Finding the pressure that gives MgGeO3 (R-3) a chosen entropy at 298 K

The task here is to find the pressure that brings the entropy at 298 K of MgGeO3 (R-3) to 13.9 J/(K·mol of atoms), with a tolerance of 0.1 J/(K·mol of atoms). The answer comes from calculations with PET-OMAD-S using UPET 0.3.1. Calculations are available only at the following settings: 0, 4, 8 and 12 GPa.

Our starting point is 0 GPa, which gives 14.4 J/(K·mol of atoms). Since the first run already sat at one end of the range of settings and its value was too high, the remaining candidates all lie on one side of it. Of these, 4 GPa comes next, and it gives 14.0 J/(K·mol of atoms). With this, the target of 13.9 J/(K·mol of atoms) is met within the tolerance, and the search is complete.